The task here is to find, among 11 crystals that contain copper, a crystal whose formation energy is -0.6943 eV/atom within 0.0400 eV/atom. Each candidate is calculated in turn with r2SCAN in VASP 6.6.1.

The following table gives the mean nearest-neighbour distance for each candidate. All values come from earlier calculations.

\begin{tabular}{lrr}
\hline
candidate & structure & mean nearest-neighbour distance (Å) \\
\hline
CdCu2SnTeSe3 & Aem2 & 2.4959 \\
ZnCuO2 & I-42d & 1.9614 \\
CdCu2SiTe4 & Ama2 & 2.5971 \\
CuSbSe2 & R3m & 2.4938 \\
Al2Cu3S6 & R3 & 2.2278 \\
CuAgAu4Sn6 & R3 & 2.7472 \\
In3Ni2Cu3Pd4 & P3m1 & 2.5836 \\
In2CuO4 & spinel & 2.0711 \\
InCu2BTe4 & I-4 & 2.4450 \\
CuSn & R-3m & 2.7484 \\
NiCu3 & Fm-3m & 2.4417 \\
\hline
\end{tabular}

For crystals that contain copper, earlier results indicate that the formation energy is mostly higher where the mean nearest-neighbour distance is larger. The choice of candidates follows this trend.

The first candidate is CuAgAu4Sn6. Its formation energy is -0.0696 eV/atom. To bring the value down, the next candidate is NiCu3, with a smaller mean nearest-neighbour distance, namely 2.4417 Å. Its result is 0.0564 eV/atom. Here the rule of thumb fails, since NiCu3 lies further from the target than before. Other factors besides the mean nearest-neighbour distance play a part, and the search continues. Since the value is too high, we choose In2CuO4, which has a smaller mean nearest-neighbour distance of 2.0711 Å. The calculation yields -1.3910 eV/atom. A straight line through the last two results puts the target at a mean nearest-neighbour distance of about 2.2495 Å. Of the candidates left, Al2Cu3S6 comes nearest, at 2.2278 Å, and it gives -0.6927 eV/atom. Since the result falls within the tolerance, the search ends with this crystal.